Which of 11 crystals of space group Pmmm has a mean nearest-neighbour distance of 3.010 Å, within 0.040 Å? The mean nearest-neighbour distance is calculated with PET-OMAD-S in UPET, one candidate at a time.

The mean atomic mass of every candidate is already known and is listed below.

| candidate | mean atomic mass (u) |
|---|---|
| Ti2TaNbSi4 | 60 |
| ZrTeO4F2 | 40 |
| Al3InN4 | 31 |
| Ta2CN | 97 |
| HfTi2TaSi4 | 71 |
| Ti3VSi2Ge2 | 49 |
| Ta2NbWGe8 | 102 |
| Sn4Se3S | 93 |
| Hf3TiC4 | 79 |
| Ti2Nb2CN3 | 42 |
| AlInBi2 | 140 |

Previous results on crystals of space group Pmmm indicate that the mean nearest-neighbour distance is mostly larger when the mean atomic mass is higher. This trend directs the search. For HfTi2TaSi4, the first candidate, the mean nearest-neighbour distance is 2.603 Å. The value is too low. The candidate Ta2CN has a higher mean atomic mass, 97 u, and its result is 2.177 Å. Ta2CN moved the value away from the target. The mean atomic mass is therefore not the only factor, and the search continues. Since the value is below the target, the search moves to a higher mean atomic mass. AlInBi2, at 140 u, yields 3.023 Å. With this result inside the tolerance, the crystal is identified and the search is complete after three runs.